Our task is to find the biaxial strain in the (10-10) plane for which the in-plane stress of LaCrGe3 (P6_3/mmc) comes to 2.7 GPa, allowing a deviation of 0.7 GPa. The calculations are done with PBEsol in GPAW. The available settings are -3, -1.5, +1.5 and +3 %. Any answer therefore has to be one of these values.

Our first calculation is at +3 %. The result is 5.8 GPa. The result so far is too high. Since more stretching needs more tensile stress, the next setting should lie on the side that corrects this, so we ran +1.5 %, which gave 3.1 GPa. This result meets the target within the tolerance, so we stopped the search at this point.